**Target elastic constant C44 within crystals of three elements**

The search covers 16 crystals of three elements. Its aim is an elastic constant C44 of 70.7 GPa, within 3.0 GPa. Each step is one calculation with SevenNet-0 in SevenNet.

Earlier calculations give the volume per atom of each candidate. The table lists these values.

| candidate | structure | volume per atom (Å³) |
|---|---|---|
| V2GeSn | R3m | 19.437 |
| MgZnS2 | P4/mmm | 17.308 |
| NaPbO2 | P4/mmm | 14.175 |
| NiCuRh | P3m1 | 12.637 |
| Cd3BN3 | P4/mmm | 13.944 |
| LiGa2Ir | Heusler | 14.208 |
| RbIF2 | R-3m | 25.610 |
| Ba3Sn2O7 | I4/mmm | 16.100 |
| CoPdGe | P4/nmm | 13.700 |
| AgSbF4 | R-3m | 15.659 |
| Pd3PtSi8 | Pm-3m | 16.528 |
| ScNi2Ge2 | I4/mmm | 15.115 |
| Fe3CoNi2 | P4/mmm | 11.282 |
| Sc3C2Br | P-3m1 | 15.673 |
| Y2CoSn8 | P4/mmm | 24.504 |
| Fe8W3Mo | P3m1 | 12.162 |

Among crystals of three elements, a larger volume per atom mostly goes with a lower elastic constant C44. This rule comes from earlier results. It is used to pick the next candidate. The first candidate is NaPbO2. Its elastic constant C44 comes out as 47.1 GPa. A result that is too low calls for a smaller volume per atom. The candidate Fe8W3Mo has 12.162 Å³. It yields 69.3 GPa. With this result the search is complete after two runs. This crystal is the answer.